The task is to find, among 13 crystals of the Cu3Au type, one whose Fermi velocity is 1.9 ×10⁵ m/s, within 0.2 ×10⁵ m/s. Candidates are calculated one after another with MS2 in VASP.

For each candidate, the mean atomic mass is known in advance:

```
candidate  mean atomic mass (u)
TaCo3                     89.44
Nb3Si                     76.70
Ir3W                     190.12
Pt3Sn                    175.99
Cu3Pt                     96.43
Ir3Mo                    168.15
Ni3Ge                     62.18
TaRu3                    121.04
CrIr3                    157.16
TaAg3                    126.14
Ti3Sn                     65.58
MnPt3                    160.04
TaIr3                    189.40
```

Earlier results for crystals of the Cu3Au type show that those with a higher mean atomic mass mostly have a higher Fermi velocity. We use this to guide the choice.

The first candidate is Ir3Mo, with a Fermi velocity of 4.7 ×10⁵ m/s.

The last value is too high. A lower mean atomic mass points to TaCo3, at 89.44 u, which gives 3.2 ×10⁵ m/s.

The value is above the target. A lower mean atomic mass is therefore sought, and Ni3Ge (62.18 u) is calculated next, giving 1.8 ×10⁵ m/s.

The value is within the tolerance, so the search ends with this crystal after three runs.